Calculations with TASK in VASP 6.6.1 are used to identify which of 8 crystals that contain hydrogen reaches a band gap of 1.75 eV, within 0.03 eV, by taking the candidates one at a time. The structures used here were not relaxed with the same method but had been relaxed beforehand with r2SCAN+D3(BJ). Below, the candidates are listed together with their mean atomic mass, which is already known.

| candidate | structure | mean atomic mass (u) |
|---|---|---|
| H5C9SClO | P-1 | 12 |
| TeH5C9ClO | P-1 | 17 |
| H2C9S2N2Cl2 | P-1 | 16 |
| H5C9Cl | P-1 | 10 |
| HC2 | P2_1/c | 8 |
| CuH4Cl2O2 | Pmna | 19 |
| H4C8N | P-1 | 9 |
| Te2H3C4NO | P-1 | 31 |

Earlier results for crystals that contain hydrogen show that those with a higher mean atomic mass mostly have a smaller band gap. This trend guides the choice of which candidate to try next.

The search begins with H5C9Cl, which yields 1.46 eV.

Being below the target, the result points toward a lower mean atomic mass, so we calculate HC2 (8 u) and find 2.86 eV.

From the last two points, a straight line reaches the target at a mean atomic mass of about 10 u. We therefore calculate H4C8N, whose mean atomic mass of 9 u is closest, and obtain 1.75 eV.

This is within the tolerance around the target of 1.75 eV, so the crystal sought has been found.